**Tuning the lattice parameter c of Ti2CS2 (I4/mmm) by pressure**

The target is a lattice parameter c of 9.179 Å for Ti2CS2 (I4/mmm), with a tolerance of 0.050 Å. The setting varied is pressure, and each point is calculated with PBE+D3(BJ) in VASP 6.6.1. No settings other than 0, 2, 4, 6 and 8 GPa can be run.

A first calculation at 0 GPa returns 10.109 Å. Because pressure usually shortens the lattice parameters, a value that is too high points to 2 GPa as the next setting. That run gives 9.707 Å.

By a linear estimate, the target lies at about 4.6 GPa. The next run uses 4 GPa, the nearest available, and gives 9.424 Å. A straight line through the last two runs reaches the target at about 5.7 GPa. The nearest available setting is 6 GPa, which gives 9.212 Å. That matches the target of 9.179 Å within the tolerance, and the search stops here.

The runs, in the order in which they were made:

| pressure (GPa) | c (Å) |
|---|---|
| 0 | 10.109 |
| 2 | 9.707 |
| 4 | 9.424 |
| 6 | 9.212 |